The question is at which shear strain between [1-100] and [11-20] the mean nearest-neighbour distance of TaMoS4 (P-6m2) reaches 2.4296 Å, within 0.0004 Å. Calculations with PBE+D3(BJ) in VASP 6.6.1 answer it. Runs are available only at 0, +0.75, +1.5 and +2.25 %.

The first run, at 0 %, gives 2.4328 Å.

The starting setting was the most extreme one available. Its value exceeded the target. Settings on the far side do not exist, so the search moved the other way. With +0.75 %, the value is 2.4297 Å.

The target of 2.4296 Å is reached within the tolerance. The search ends here after two runs.